## Lattice parameter c of SiGe (Pmma) as a function of pressure

The workflow varies the pressure for SiGe (Pmma). It stops when the calculated lattice parameter c is within 0.0060 Å of 5.4699 Å. All runs use PBEsol in VASP 6.6.1. Runs are possible only at the following settings: 0, 1.5, 3 and 6 GPa.

A first calculation is made at 0 GPa. It returns 5.5353 Å. The value so far is too high. Since pressure usually shortens the lattice parameters, the next setting is taken from the side this points to. That setting is 1.5 GPa. It gives 5.5020 Å. Fitting a straight line to the last two runs gives an estimate of 2.9 GPa. The run is made at 3 GPa, the nearest available setting. The result is 5.4711 Å. The result matches the target of 5.4699 Å within the tolerance. No further runs are needed.

Each run of the workflow has one row in the table below. The rows keep the order of the runs.

| pressure (GPa) | c (Å) |
|---|---|
| 0 | 5.5353 |
| 1.5 | 5.5020 |
| 3 | 5.4711 |